The aim is to find the strain along [001] under uniaxial stress that gives Fe3Co3Ni5Pt (Pm) a density of 10.369 g/cm³, within 0.008 g/cm³. This is worked out with a series of calculations using PBEsol in VASP 6.6.1. Results can be obtained for -2.4, -1.2, 0, +1.2 and +2.4 % and nothing in between.

The first run, at 0 %, gives 10.456 g/cm³. Physics gives a clear hint here, since stretching a crystal usually lowers its density. As the value so far is too high, the next step is +2.4 %, which yields 10.371 g/cm³. This is close enough to the target of 10.369 g/cm³, and the search stops.